This section seeks the biaxial strain in the (0001) plane that brings the band gap of GePbB2O6 (R-3) to 3.97 eV, within 0.03 eV. The calculations are done with r2SCAN in VASP 6.6.1. Relaxed structures were taken from a prior step with PBEsol. Only the settings -3, -1.5, 0, +1.5 and +3 % were available for the runs.

A first run is made at 0 % and gives 4.30 eV.

Since the value is too high and one run alone cannot show the direction, a second run follows at -3 %, giving 4.56 eV.

Linear estimation from the last two runs gives about +3.8 %. Of the available settings, +3 % lies nearest, and it yields 3.97 eV.

The tolerance is satisfied at this point, which concludes the search.

Gathered here, in order of execution, are all the runs discussed in the preceding paragraphs.

```
strain (%)  band gap (eV)
0                    4.30
-3                   4.56
3                    3.97
```